### Searching crystals that contain hafnium for a wanted mean nearest-neighbour distance

Which of 12 crystals that contain hafnium has a mean nearest-neighbour distance of 2.134 Å, within 0.030 Å? To answer this, we run PBE calculations in VASP, one candidate at a time. Each candidate comes with a known mean atomic mass, listed in the table below.

| candidate | mean atomic mass (u) |
|---|---|
| HfCoRh2Ir3As4 (Pm) | 120.0 |
| Ba2Hf2H3N3 (P-4m2) | 67.7 |
| Hf4Ge3Sn (R3m) | 131.3 |
| ZrHfPb2O6 (R3m) | 78.0 |
| HfRhSi (P-62m) | 103.2 |
| ZrHfO4 (I-4m2) | 55.6 |
| HfTi2GeO8 (P2/m) | 39.6 |
| ZrHfO4 (Cmmm) | 55.6 |
| Hf3MoN2 (Cc) | 109.9 |
| SrSc2HfO6 (R32) | 45.2 |
| HfTaSiGe (Pmmm) | 115.0 |
| Hf3GeO8 (C2) | 61.3 |

Earlier results for crystals that contain hafnium show that those with a higher mean atomic mass mostly have a larger mean nearest-neighbour distance. I use this to guide the choice.

The search opens with HfCoRh2Ir3As4, which gives 2.454 Å.

This is above the target, so we pick a crystal with a lower mean atomic mass next: ZrHfPb2O6, with a mean atomic mass of 78.0 u. It gives 2.126 Å.

This matches 2.134 Å within the tolerance, so the search ends here after two runs.